### Which biaxial strain in the (001) plane gives AlGa2In2As5 (Imm2) the wanted mean nearest-neighbour distance

This entry searches for the biaxial strain in the (001) plane at which AlGa2In2As5 (Imm2) has a mean nearest-neighbour distance of 2.5152 Å, within 0.0020 Å. All runs use PET-MAD-S 1.6 in UPET. Runs are available only at 0, +1.2, +2.4 and +3.6 %.

The first run is at 0 %. It gives 2.5040 Å. Current value: too low. It is known that stretching a crystal usually moves its atoms apart. That points to +1.2 %, which gives 2.5147 Å. That is close enough to 2.5152 Å. Search done after two runs.